Picking a crystal by its maximum zone-centre phonon frequency without LO shift among crystals of four elements

Out of 15 crystals of four elements, we want the one with a maximum zone-centre phonon frequency without LO shift of 1086 cm⁻¹, give or take 30 cm⁻¹. Each candidate gets its own SevenNet-0+D3(BJ) run in SevenNet.

The table lists the mean atomic mass for each candidate. We have those numbers already.

```
candidate   structure  mean atomic mass (u)
GeSn3Se7S          Pm                    84
HfSn3SeS7          Pm                    70
Mo2TeSeS2          Pm                    77
Sr2SnPbO6        C2/m                    60
Sr2ZnTeO6        C2/m                    46
BaAl2SnO6         R32                    41
NaLiTa2O6          R3                    49
Na3AlSiSe        Ima2                    34
TiP2O6F2        P-3m1                    22
YScAlN3          P3m1                    34
Ti2IBrN2         Pmm2                    55
KNa4AuSb2        R-3m                    71
Y4HfGe3O14       R-3m                    44
CaZrI2O2         P4mm                    70
AlHgAsSe          R3m                    95
```

In crystals of four elements, earlier results link the two the other way round. A higher mean atomic mass mostly means a lower maximum zone-centre phonon frequency without LO shift. We let that steer the choice.

We start with Ti2IBrN2. Its maximum zone-centre phonon frequency without LO shift comes out at 499 cm⁻¹. Below target. Next is TiP2O6F2, whose mean atomic mass is lower, at 22 u. We get 1098 cm⁻¹. This crystal fits. The search ends here.